Solution: choosing the pressure that gives In2Se3 (P6_1) its wanted band gap

Question: which pressure gives In2Se3 (P6_1) a band gap of 1.817 eV, within 0.006 eV? It is answered by runs with HSE06@PBE in GPAW. The crystal structures were relaxed beforehand with another method, LDA. The setting must be one of 0, 0.5, 1, 1.5 and 2 GPa, as no other runs are possible.

Starting at 0.5 GPa, the result is 1.791 eV. One run cannot tell which way raises the value, so the next is at 0 GPa. It gives 1.817 eV. The search therefore ends here, after two runs, with a result close enough to 1.817 eV.